Among 12 crystals that contain antimony I want to find one with a density of 9.39 g/cm³, within 0.20 g/cm³. The density is computed with PET-OMat-S in UPET for one candidate after another. For every candidate the mean atomic mass is known in advance, as the following table shows.

```
candidate   structure  mean atomic mass (u)
Ga2SbAs           R3m                    84
InSbTe3            Cc                   124
In4SbN3          P3m1                    78
Ga4SbAs2P       P-42m                    73
Ag3SbTe4        Pm-3m                   119
Hf6NiSb2        P-62m                   153
GaSb             Immm                    96
InAlSb2            Cm                    96
In2Au2SnSb        R3m                   144
Ti3SbO2         P-3m1                    50
BaCdSb2        I4/mmm                   123
Ga7Sb6P           R3m                    89
```

Within crystals that contain antimony, earlier results point to a trend: the mean atomic mass and the density mostly increase together. I choose the next candidate with this in mind.

To begin, I calculate GaSb and obtain a density of 6.60 g/cm³. Since the value lies below the target, I choose a crystal with a higher mean atomic mass. This is InSbTe3 (124 u), which gives 5.34 g/cm³. The rule of thumb does not hold for InSbTe3, whose result moved away from the target. Evidently the mean atomic mass is not everything. The search goes on. Since the value lies below the target, I choose a crystal with a higher mean atomic mass. This is Hf6NiSb2 (153 u), which gives 12.19 g/cm³. A straight line through the last two results puts the target at a mean atomic mass of about 141 u. Of the crystals left, In2Au2SnSb comes nearest, at 144 u, and it gives 9.25 g/cm³. This is close enough to the target of 9.39 g/cm³, so I stop here with this crystal after four runs.